### Screening films that contain aluminium by ionisation energy

The aim is to find, among 12 films that contain aluminium, a crystal whose ionisation energy comes to 6.992 eV within 0.090 eV. The ionisation energy of one candidate at a time is calculated with PBEsol in VASP 6.6.1.

The following table lists the candidates together with their band gap, which earlier calculations had already provided.

```
candidate,crystal structure,film,band gap (eV)
Al2InSb3(100),I-4m2,8.9 Å,0.6
Al6SeC3S2(10-10),P31m,10.4 Å,1.5
ScAlO3(001),Pnma,4.9 Å,3.4
Al3GaBiAs3(11-20),R3m,8.3 Å,0.7
NbAlO4(001),C2/m,18.5 Å,3.2
Al2Ga2P3Cl3(100),C2,5.1 Å,1.2
Al2Ga3Sb5(11-20),R3m,8.7 Å,0.6
Al2B2PN3(010),Cm,5.4 Å,1.8
AlN(10-10),P6_3/mmc,8.6 Å,1.9
Al2O3(0001),P3_121,11.0 Å,3.5
Li5AlO4(010),Pmmn,9.6 Å,3.3
Al2Ga2InP5(11-20),R3m,7.8 Å,1.2
```

The choice of candidates followed a trend seen in earlier results for films that contain aluminium, where a larger band gap mostly comes with a higher ionisation energy.

The search begins with Al2Ga2InP5(11-20), and the calculation gives 5.515 eV. That result is too low, so the next candidate is a crystal with a larger band gap: NbAlO4(001), whose band gap is 3.2 eV. It gives 6.912 eV. This crystal is the one that was looked for, and the search stopped here.